### Crystals of three elements: identification of a crystal with a specified effective hole mass

The search covers 14 crystals of three elements, with the aim of finding an effective hole mass of 0.21 mₑ (tolerance 0.04 mₑ). Candidates were calculated one after another with MS2 in GPAW.

Earlier calculations give the following values of the minimum direct gap for the candidates.

| candidate | structure | minimum direct gap (eV) |
|---|---|---|
| HfRhAs | half-Heusler | 0.48 |
| HfPdGe | half-Heusler | 1.51 |
| BaLiBi | P-6m2 | 0.50 |
| TiRhAs | half-Heusler | 1.72 |
| GeSnSe4 | I-4 | 1.91 |
| Li3AlH6 | R-3 | 4.43 |
| B2PN | R3m | 1.97 |
| MgBeSe2 | P3m1 | 3.37 |
| TiSiO4 | Cmmm | 1.50 |
| In3BP4 | P-43m | 1.14 |
| HfPbO3 | cubic perovskite | 2.45 |
| BeSiAs2 | I-42d | 1.42 |
| CdSiAs2 | I-42d | 1.19 |
| RbAuSe | Cmcm | 2.32 |

For crystals of three elements, earlier results indicate that the effective hole mass tends to be larger when the minimum direct gap is larger. This was used to select the next candidate.

1. The search starts with BeSiAs2, which gives 0.26 mₑ.
2. To lower the result, a candidate with a smaller minimum direct gap was selected: CdSiAs2, with 1.19 eV. It gives 0.18 mₑ.

This crystal is the one sought, and the search ends after two runs.